**Searching crystals of three elements for a chosen maximum zone-centre phonon frequency without LO shift**

In this example, the question is which of 11 crystals of three elements has a maximum zone-centre phonon frequency without LO shift of 620.4 cm⁻¹, within 20.0 cm⁻¹. We calculate the maximum zone-centre phonon frequency without LO shift for one candidate at a time, using PET-MAD-S 1.6 in UPET.

Here is the bulk modulus of every candidate, taken from earlier calculations:

| candidate | structure | bulk modulus (GPa) |
|---|---|---|
| HfTaC2 | P4/mmm | 241 |
| Ti3CN2 | C2/m | 255 |
| Ti3VB4 | Pm | 181 |
| Ta4CN | P31m | 254 |
| HgSnBi2 | R3m | 37 |
| TlCdAg2 | Pmm2 | 53 |
| Mg2AuN | R3m | 89 |
| Pb2SeS | P4/mmm | 52 |
| TaNb5P6 | Imm2 | 170 |
| InAuPd2 | P4/mmm | 124 |
| MoTeSe | Pmn2_1 | 95 |

Among crystals of three elements, those with a higher bulk modulus have mostly shown a higher maximum zone-centre phonon frequency without LO shift in earlier results. That rule guides the choice here.

Starting with Ta4CN, the calculation yields 688.4 cm⁻¹.

The value lies above the target. A crystal with a lower bulk modulus is therefore next: HfTaC2, whose bulk modulus is 241 GPa. It gives 609.4 cm⁻¹.

That value is close enough to the target of 620.4 cm⁻¹, and this crystal is the one the search was after. It took two runs.